Calculations with WC in GPAW 26.7.0 are used to search 10 crystals of space group P6_3/mmc that contain oxygen for one with a band gap of 0.9 eV, within 0.1 eV. Only one candidate is calculated at a time. The calculations were performed on structures previously relaxed with PBEsol.

The following table gives the known mean atomic mass of every candidate.

```json
[
  {"candidate": "CuScO2", "mean atomic mass (u)": 35.1},
  {"candidate": "AlCuO2", "mean atomic mass (u)": 30.6},
  {"candidate": "ScInO3", "mean atomic mass (u)": 41.6},
  {"candidate": "CsInO2", "mean atomic mass (u)": 69.9},
  {"candidate": "ScGaO3", "mean atomic mass (u)": 32.5},
  {"candidate": "ScAuO2", "mean atomic mass (u)": 68.5},
  {"candidate": "GaCuO2", "mean atomic mass (u)": 41.3},
  {"candidate": "CsAuO2", "mean atomic mass (u)": 90.5},
  {"candidate": "InCuO2", "mean atomic mass (u)": 52.6},
  {"candidate": "ScAlO3", "mean atomic mass (u)": 24.0}
]
```

Among crystals of space group P6_3/mmc that contain oxygen, a higher mean atomic mass has mostly been found to go with a smaller band gap. The choice of candidates is guided accordingly.

The first candidate chosen is InCuO2. Its band gap is calculated as 0.3 eV. Since the result falls short of the target, the next candidate should have a lower mean atomic mass. GaCuO2 is chosen (41.3 u), and 0.9 eV is obtained. Since the target of 0.9 eV is met within the tolerance, this crystal is taken as the answer.